This search looks for the biaxial strain in the (0001) plane that brings the density of Ga7P5N2 (R3m) to 4.53 g/cm³ within 0.01 g/cm³. All runs use LDA in SIESTA. Runs are possible at 0, +0.5, +1 and +1.5 % only, so the answer has to be one of these settings.

The first run, at 0 %, gives 4.60 g/cm³. So far the result is too high, and because stretching a crystal usually lowers its density, the search moves to +0.5 %. There the calculation gives 4.56 g/cm³. A straight line through the last two runs reaches the target at about +0.87 %. The nearest available setting is +1 %, which gives 4.53 g/cm³. Here the target of 4.53 g/cm³ is met within the tolerance, after three runs in total.